Selecting from crystals that contain nickel by maximum zone-centre phonon frequency without LO shift

Using LAMMPS with EAM, candidates from 12 crystals that contain nickel are calculated one by one until one has a maximum zone-centre phonon frequency without LO shift of 258 cm⁻¹ within 2 cm⁻¹.

Known values of the volume per atom, from earlier calculations, for each candidate:

```
candidate    structure  volume per atom (Å³)
Co2NiPt           Pmmm                 11.77
Fe2CoNi4Pd        C2/m                 11.73
Co2NiCu           R-3m                 11.23
NiCu9Pt2          Cmmm                 11.66
Fe3CoNiPd           Cm                 12.13
Ni2Pd        CdI2 type                 12.48
NiPdPt            P3m1                 13.57
FeCoNiPd          P2/m                 12.25
Fe2Ni5Pd4Pt         Pm                 12.72
Co3Ni4Pd          P2/m                 11.57
Fe3Ni5Pt4         Pmmm                 11.98
NiCu2Pt          F-43m                 11.84
```

Among crystals that contain nickel, earlier results show that a larger volume per atom mostly goes with a lower maximum zone-centre phonon frequency without LO shift, and the choice follows this. With Co2NiPt as the starting point, the result is 289 cm⁻¹. With the value too high, Ni2Pd is tried next for its larger volume per atom of 12.48 Å³. Result: 259 cm⁻¹. This crystal is the one sought, matching 258 cm⁻¹. The search ends after two runs.